To find which of 11 crystals of space group Fm-3m had a net spin moment per atom of 0.685 μB (tolerance 0.090 μB), I calculated the net spin moment per atom candidate by candidate using the unnamed code with r2SCAN+rVV10.

The table below lists the mean nearest-neighbour distance of each candidate, taken from earlier calculations.

\begin{tabular}{lr}
\hline
candidate & mean nearest-neighbour distance (Å) \\
\hline
Fe7Cu & 2.559 \\
MnFe7 & 2.593 \\
HfCoF6 & 1.998 \\
CoSnF6 & 1.970 \\
Fe7Ni & 2.554 \\
In2Co6CN & 2.066 \\
ZrCoF6 & 2.005 \\
Li6MnCl8 & 2.533 \\
TiCoF6 & 1.885 \\
Fe7Ru & 2.600 \\
La2ZrCoO6 & 2.155 \\
\hline
\end{tabular}

Among crystals of space group Fm-3m, earlier results showed mean nearest-neighbour distance and net spin moment per atom mostly rising together: a larger mean nearest-neighbour distance usually meant a larger net spin moment per atom. This guided the choice.

1. I started with TiCoF6, which gave 0.375 μB.
2. The result was below the target, so the next candidate needed a larger mean nearest-neighbour distance. I chose CoSnF6 (1.970 Å), which gave 0.375 μB.
3. The result fell short, so the next pick was In2Co6CN, which has a larger mean nearest-neighbour distance (2.066 Å). That gave 0.691 μB.

The result was within the tolerance, so the search among the crystals ended here after three runs.